The target was a mean nearest-neighbour distance of 2.364 Å, within 0.001 Å, for Al2Ga2AsP3 (Pm), to be reached by choosing the strain along [100] under uniaxial stress. The calculations were done with LDA in GPAW. The settings open to the runs were limited to -1.6, -0.8, 0, +0.8 and +1.6 %.

The first run, at 0 %, gave 2.361 Å. The value so far was too low. Since stretching a crystal usually moves its atoms apart, the next run used +0.8 %, which gave 2.364 Å. Since this lay within the tolerance, the search was complete.